**Adjusting share of Ge replaced by C to reach a set Young's modulus for Si4Ge5Sn (Imm2)**

The share of Ge replaced by C is sought at which Si4Ge5Sn (Imm2) has a Young's modulus of 175 GPa (tolerance 10 GPa). Runs are done with PET-OMAD-S in UPET 0.3.1. No settings other than 40, 60, 80 and 100 % can be run.

At 100 %, the first calculation yields 344 GPa.

With 60 %, the next run gives 179 GPa. This follows from the first run, which used the outermost setting and returned a value that was too high, so only one side of the range was left to search.

This agrees with the target within tolerance, which ends the search.